We look for the pressure that brings the lattice parameter a of Co4NiGe (P-6m2) to 3.970 Å, within 0.002 Å, using PET-OMat-S calculations in UPET 0.3.1. Each candidate setting must come from this list: 0, 2.5, 5 and 7.5 GPa.

A first calculation at 0 GPa yields 4.003 Å. So far the result is too high, and physics points the way: pressure usually shortens the lattice parameters. The search therefore tries 2.5 GPa and obtains 3.986 Å. A linear estimate from the last two results points to about 4.9 GPa. We run the closest setting, 5 GPa, and get 3.970 Å. The value falls inside the tolerance around the target, which ends the search after three runs.